# Finding the right biaxial strain in the (0001) plane for a target volume per atom of MgZnO2 (P3m1)

The question here: at what biaxial strain in the (0001) plane does the volume per atom of MgZnO2 (P3m1) reach 11.878 Å³, within 0.002 Å³? We answer it with rigid-ion Morse calculations in LAMMPS. Only the settings -1.5, -0.75, 0, +0.75 and +1.5 % can actually be computed here.

Our first calculation is at 0 %, and it gives 11.843 Å³. The current value is too low. From physics, stretching a crystal usually gives it more volume, so the search moves on to +1.5 %. The result is 11.883 Å³. The runs at 0 % and +1.5 % fall on either side of the target. A run at +0.75 %, in between, gives 11.877 Å³. This lands close enough to 11.878 Å³, and we stop. Interpolated between the runs, the setting for exactly 11.878 Å³ comes out near +0.875 %.

The table below lists all the runs described above, in the order they were made.

| strain (%) | volume per atom (Å³) |
|---|---|
| 0 | 11.843 |
| 1.5 | 11.883 |
| 0.75 | 11.877 |